# The pressure at which Zn3SeS2 (P6_3mc) reaches a chosen band gap

The band gap of Zn3SeS2 (P6_3mc) depends on the pressure, and the task is to find the setting at which it equals 3.42 eV within 0.02 eV. All calculations use G0W0@r2SCAN in VASP. The geometries were taken from an earlier relaxation with PBEsol. It should be kept in mind that the runs are restricted to the settings 0, 2, 4, 6 and 8 GPa.

The first calculation, at 0 GPa, gives 3.07 eV. The search began at one of the two extreme settings, and the value obtained there was too low. This leaves only the settings on a single side as options, and 2 GPa was run next. It gave 3.18 eV.

A straight line through the last two results reaches the target at about 6.4 GPa. The nearest available setting is 6 GPa, which gives 3.35 eV. Drawing a straight line through the last two runs places the target near 7.6 GPa. The closest setting that can be used is 8 GPa, and there the result is 3.42 eV. With this result the target of 3.42 eV is met within the tolerance, and the search ends.